This exercise finds the strain along [0001] under uniaxial stress giving ScAl2N3 (P3m1) an elastic constant C13 of 85 GPa, within 1 GPa. All runs are PBEsol calculations in Quantum ESPRESSO. Only the settings 0, +1, +2 and +3 % are available for runs.

The search begins at +2 %, with a result of 77 GPa. This is too low, and one run does not show which way to go. A second run at 0 % gives 92 GPa. The last two runs define a line that meets the target near +0.9 %. Running at +1 %, the nearest setting, gives 85 GPa. The deviation from the target of 85 GPa is within the tolerance, so no further runs are needed.